Which strain along a shortest lattice vector under uniaxial stress gives GaSe (single layer) a band gap of 2.58 eV, within 0.01 eV? Runs with r2SCAN in GPAW 26.7.0 settle it. Runs can be done only at -1, -0.5, 0, +0.5 and +1 %.

The first run, at 0 %, gives 2.49 eV.

The result is below the target, and the direction to move is not yet known. A run at -0.5 % gives 2.54 eV.

From a straight line through the last two points, the target lies at about -0.90 %. At -1 %, the nearest available setting, the run gives 2.58 eV.

That meets the target 2.58 eV within the tolerance. Search complete after three runs.